The strain along [111] under uniaxial stress at which the density of PbS (rock salt) reaches 7.267 g/cm³, within 0.004 g/cm³, is determined from calculations with PBE in GPAW. Runs can be carried out at 0, +1.2, +2.4 and +3.6 % and at no other settings.

The initial run is performed at 0 % and gives 7.358 g/cm³.

The last value was found to be too high. This points to the side of +2.4 %, because stretching a crystal usually lowers its density, and a value of 7.299 g/cm³ was obtained with that setting.

A straight line through the last two results reaches the target at about +3.7 %. The nearest available setting, +3.6 %, gives 7.269 g/cm³.

This result meets the target within the tolerance. The search was accordingly concluded, three runs having been made in all.